To identify, among 14 crystals that contain boron, a crystal with a volume per atom of 10.99 Å³ to within 0.70 Å³, PBE calculations in VASP 6.6.1 are carried out for one candidate after another.

The following table lists the known mean atomic mass of all candidates.

| candidate | structure | mean atomic mass (u) |
|---|---|---|
| BaMg2B2 | Fmmm | 41.5 |
| Ti4B | P6/mmm | 40.5 |
| SiB | P4/mmm | 19.4 |
| MgB | CsCl type | 17.6 |
| Ca2PbB | P-6m2 | 74.5 |
| In2BAs3 | P-6m2 | 77.5 |
| MgHfMo4B12 | P-3m1 | 39.8 |
| AgB | P6/mmm | 59.3 |
| RbReB2 | P4mm | 73.3 |
| B3As2N | Imm2 | 32.7 |
| BC | Ima2 | 11.4 |
| CrSiB3 | cubic perovskite | 22.5 |
| Zr7B | P-3m1 | 81.2 |
| Hf2B | antifluorite | 122.6 |

The choice is guided by earlier results for crystals that contain boron, in which the volume per atom is mostly larger where the mean atomic mass is higher.

We begin with RbReB2, which gives 25.44 Å³. Being too high, the result points towards a lower mean atomic mass. The choice falls on BC (11.4 u), which gives 7.49 Å³. Joining the last two results by a straight line suggests a mean atomic mass near 23.5 u. Among those left, CrSiB3 (22.5 u) is the nearest and gives 11.55 Å³. This is the crystal that was looked for, and no further candidates need be examined.